Among 12 crystals of space group P6_3/mmc, which one has a mean nearest-neighbour distance of 2.2439 Å? The tolerance is 0.0200 Å. Candidates are calculated one after another with PET-OMat-S in UPET. Below, the candidates are listed with their known mean atomic mass.

| candidate | mean atomic mass (u) |
|---|---|
| V3AlC2 | 34 |
| WMo2N3 | 70 |
| Be2Os | 69 |
| Ta2GaC | 111 |
| GaOs3 | 160 |
| BaHfS3 | 82 |
| TaW3C2 | 126 |
| Cu3Pt2 | 116 |
| ScTaC2 | 62 |
| Li3As | 24 |
| Ba3SrNb2O9 | 55 |
| La2Sn | 132 |

Earlier results indicate a rule for crystals of space group P6_3/mmc. Those with a higher mean atomic mass mostly show a larger mean nearest-neighbour distance. The search relies on this rule.

The search begins with Ba3SrNb2O9, which gives a mean nearest-neighbour distance of 2.1881 Å. The target is higher than this result. A candidate with a higher mean atomic mass is therefore chosen. ScTaC2, at 62 u, gives 2.2566 Å. This crystal meets the requirement. The search ends after two runs.